Runs with WC in SIESTA 5.4.2 determine at which pressure the band gap of K5AuI2O2 (Pbam) equals 2.226 eV, within 0.020 eV. The search is limited to the settings 0, 1, 2 and 4 GPa.

The first run, at 0 GPa, gives 2.092 eV. The first run uses a setting at the end of the available range and gives a value that is too low. Only settings on one side remain, so the next run uses 2 GPa, which gives 2.341 eV. The last two runs, joined by a straight line, point to roughly 1.1 GPa. At 1 GPa, the nearest available setting, the result is 2.227 eV. That is within the tolerance, which ends the search after three runs.